We search 9 crystals that contain lead for a shear modulus of 27.01 GPa within 2.00 GPa, running PBE in VASP 6.6.1 for one candidate after another. Earlier calculations give the following values of formation energy for the candidates.

| candidate | formation energy (eV/atom) |
|---|---|
| Li2PbTeO6 (R3) | −1.331 |
| Li4PbSe2I2 (P4/mmm) | −1.027 |
| Hg2PbP2 (P-4m2) | 0.315 |
| PbAs2O6 (P-31m) | −1.279 |
| SrTi2PbO6 (Fm-3m) | −2.732 |
| Pb5Te4S (I4/mmm) | −0.407 |
| Pb4TeSeS2 (P2/m) | −0.496 |
| LaAl2Pb2 (P-3m1) | −0.116 |
| CdPb2Te3 (P-3m1) | −0.361 |

Previous results for crystals that contain lead show formation energy and shear modulus moving in opposite directions in most cases, with a higher formation energy usually paired with a lower shear modulus. This guides the selection. Starting with LaAl2Pb2, we obtain a shear modulus of 23.65 GPa. Since the value is too low, we choose CdPb2Te3, whose formation energy is lower at −0.361 eV/atom. The result is 16.06 GPa. For CdPb2Te3, the result moved the wrong way. The formation energy is evidently not the only factor. Since the value is too low, we choose Pb4TeSeS2, whose formation energy is lower at −0.496 eV/atom. The result is 26.99 GPa. This crystal matches the target of 27.01 GPa, and the search ends after three runs.